Question: which of 8 crystals of space group Fmm2 has a formation energy of -0.223 eV/atom, within 0.010 eV/atom? The formation energy is calculated with LDA in GPAW, one candidate at a time. From earlier calculations, the candidates have the following volumes per atom:

| candidate | volume per atom (Å³) |
|---|---|
| Li6Zn2Pt6GeSn | 13.9 |
| Sn2Pb2SeS3 | 24.7 |
| Ga2In2Te3Se | 26.5 |
| CdCu2SnSe2S2 | 21.6 |
| GaInAg2Te4 | 30.2 |
| In4TeSe2S | 25.7 |
| BN | 8.6 |
| MnFe3B2 | 8.2 |

Guide: among crystals of space group Fmm2, earlier results link a larger volume per atom with a higher formation energy in most cases.

1. The search starts with In4TeSe2S, which gives -0.371 eV/atom.
2. Too low, so next a crystal with a larger volume per atom: GaInAg2Te4, at 30.2 Å³. It gives -0.203 eV/atom.
3. The value exceeds the target, so the choice moves to a smaller volume per atom. Ga2In2Te3Se (26.5 Å³) gives -0.302 eV/atom.

After three runs, the search ends without a match. The results so far and the rule that guided the search put the wanted volume per atom between 26.5 Å³ and 30.2 Å³, but no untried candidate falls in that range. The closest result was that of GaInAg2Te4, at -0.203 eV/atom.